Which of 14 crystals of space group Pmm2 has a shear modulus of 105.1 GPa, within 4.0 GPa? I calculate the shear modulus with PET-OMat-S in UPET, one candidate at a time. From earlier calculations I already have the volume per atom for every candidate:

| candidate | volume per atom (Å³) |
|---|---|
| In2Au2SbAs2P | 27.338 |
| MnFe2Pd8Pt | 14.828 |
| Al5NiCu2 | 13.971 |
| Ga3InSbN3 | 16.006 |
| In3Ni6CuAu2 | 16.412 |
| CoCu2Pt2Rh | 13.510 |
| CoCuAg2 | 14.768 |
| Si5Sn3 | 25.661 |
| Ti5Ta3Si8 | 15.319 |
| Nb3Co2NiRu6 | 13.998 |
| MnZn2NiTe4 | 28.179 |
| Mn2CoNi4Pt | 11.903 |
| Ta2NbN3 | 11.643 |
| NiPdSi2 | 13.024 |

In earlier results for crystals of space group Pmm2, the shear modulus mostly went down when the volume per atom went up. This guides the search.

For Ta2NbN3, the first candidate, the shear modulus comes out as 174.5 GPa. Above the target. A crystal with a larger volume per atom comes next, In3Ni6CuAu2 with 16.412 Å³, giving 39.8 GPa. A straight line through the last two results puts the target at a volume per atom of about 14.100 Å³. Of the candidates left, Nb3Co2NiRu6 comes nearest, with 13.998 Å³, and it gives 107.1 GPa. This crystal meets the target, and I end the search.